Using LDA in the unnamed code, runs on W (bcc) are made at several values of pressure until the volume per atom comes to 15.00 Å³, within 0.04 Å³. The accessible settings are limited to -2, 0, 4.5, 9 and 15 GPa, and the answer is therefore confined to these values.

A first calculation was made at 0 GPa. It gave 15.41 Å³. The present result is too high, and because pressure lowers the volume per atom, the appropriate side of the range is clear. The next run, at 4.5 GPa, returned 15.21 Å³. A straight line through the last two runs reaches the target at about 9.2 GPa. The nearest available setting, 9 GPa, gave 15.03 Å³. This result falls within the accepted tolerance around the target of 15.00 Å³. No further setting was tested.